Out of 15 crystals of four elements, I want one whose band gap comes to 2.5 eV within 0.2 eV. The calculations use HSEsol in VASP, and I do them for one candidate at a time. Structural relaxation was done separately, with PBEsol, before the calculations reported here. The table below gives the known mean atomic mass of each candidate.

```
candidate    structure  mean atomic mass (u)
Hf3Ti2CrN6          Pm                  63.9
CsKPtF6          F-43m                  53.5
AlInSbAs          P3m1                  84.6
NiMoPb2O6        Fm-3m                  66.5
MgZn2Hg3Te6       P3m1                 126.9
Ru2NClF2          Pmmm                  48.3
Hf2SiSnO8        I-4m2                  52.6
ScTlSeS         P2_1/m                  90.1
NbVAs2Cl2         P2/m                  60.8
Al3Cu2AgO6        C2/m                  34.3
Zr3HfMo2N6       P-3m1                  60.7
K2Li2TeS          Imma                  42.0
YScAl2O6         P-3m1                  28.4
K2HfSb2S6          P-3                  63.0
Ta2SbAsO8           P1                  57.2
```

Earlier results for crystals of four elements show that those with a higher mean atomic mass mostly have a smaller band gap. This relation guides the choice among the candidates.

The first calculation, for K2Li2TeS, gives a band gap of 3.5 eV. Above the target, so next comes CsKPtF6, whose mean atomic mass is higher at 53.5 u. It gives 5.0 eV. The rule of thumb fails for CsKPtF6, whose result is further from the target. I note that mean atomic mass is not decisive and go on. Since the result is above the target, I picked a crystal with a higher mean atomic mass: AlInSbAs, at 84.6 u. It gives 0.7 eV. The straight line through the last two results meets the target near a mean atomic mass of 71.6 u, so I ran NiMoPb2O6, whose mean atomic mass of 66.5 u is the closest left. It gives 2.6 eV. That is within tolerance of the target, so this is the crystal the search was for.